Which of 12 crystals of space group C2 has a band gap of 1.7 eV? A deviation of up to 0.2 eV is accepted. The band gap is computed with HSE06 in VASP 6.6.1, for one crystal after another. Before these calculations, the structures had been relaxed with r2SCAN.

The following table lists the mean atomic mass of the candidates, which is already known.

```
candidate      mean atomic mass (u)
Ga2In3As5                     85.85
Sc3InB2N6                     29.61
Ag2HgSnSe2S2                  94.64
Al2Au2SeS3                    77.88
TiC3O8                        17.66
BaCa3Pd2O6                    47.20
YScSi2O7                      27.46
Na2BiSbO4                     55.09
Zn3CuSiSn3P8                  55.73
La3YTa2Nb2O16                 54.56
Na2Al2SeS3                    34.39
Mg2Ge2As3P                    56.20
```

Earlier results for crystals of space group C2 show that those with a higher mean atomic mass mostly have a smaller band gap. This guides the choice of candidates.

The first candidate is Na2Al2SeS3. Its band gap comes out as 4.4 eV. The result lies above the target. The search moves to a higher mean atomic mass. The next candidate is Mg2Ge2As3P, with 56.20 u. It yields 1.8 eV. This crystal meets the tolerance. The search among candidates is complete.